For MgSnTeS (R3m), the task is to tune the biaxial strain in the (0001) plane until the band gap is 0.462 eV to within 0.004 eV. The calculations were done with HSE06@PBE in GPAW. The structures themselves come from an earlier relaxation with r2SCAN+rVV10, not with the method used here. The calculations can only be done at -1.5, -1, -0.5 and 0 %. Any answer has to come from that set.

The first run, at 0 %, gives 0.471 eV. That first value was too high, and because it came from the setting at the edge of the range, there's just one direction left to try. -1 % came next and gave 0.410 eV.

With the target bracketed by -1 % and 0 %, the next setting is -0.5 %, between them. That gives 0.452 eV. No setting hits the target here. -0.5 % and 0 % are neighbours, and 0.462 eV lies between their results, but neither lands within the tolerance. The closest is 0 %, with 0.471 eV. A straight line between the two results reaches 0.462 eV at about -0.24 %.